## Searching niobium-doped crystals for a target maximum gap near the Fermi level

Here, 8 niobium-doped crystals are candidates. One of them should have a maximum gap near the Fermi level of 1.2 eV, within 0.1 eV. The candidates are calculated one by one with PBE, using GPAW.

Earlier calculations give the following values of distance to the site's neighbours for the candidates.

```
candidate  crystal structure                                                              defect  mean distance to neighbours (Å)
HfTi3O8                 Cmmm                                          Nb-doped, cell of 24 atoms                           2.0001
WTeO6                    R-3  Nb-doped, +1% biaxial strain in the (0001) plane, cell of 32 atoms                           1.9592
Zr3HfO8                 Amm2                                          Nb-doped, cell of 24 atoms                           2.0040
Ta2O5                   Cmmm                                          Nb-doped, cell of 28 atoms                           2.0100
ZrTiO4                Pmn2_1                                          Nb-doped, cell of 24 atoms                           1.9499
WSBr                   F-43m                                          Nb-doped, cell of 24 atoms                           2.4027
Si4SnC5                 P3m1                                          Nb-doped, cell of 40 atoms                           2.0529
Sr2TiSnO6               I4/m                                          Nb-doped, cell of 40 atoms                           1.9937
```

For niobium-doped crystals, earlier results indicate that a larger distance to the site's neighbours mostly goes with a smaller maximum gap near the Fermi level. The candidates are chosen with this in mind.

A first calculation is made for Nb-doped WSBr. It gives 0.4 eV. Too low a value is found. Next comes Nb-doped Ta2O5, whose distance to the site's neighbours is smaller, at 2.0100 Å. The result is 2.0 eV. The result is too high. A larger distance to the site's neighbours is therefore sought. Nb-doped Si4SnC5 is chosen (2.0529 Å), and it gives 1.2 eV. The target of 1.2 eV is met by this crystal. The search stops here.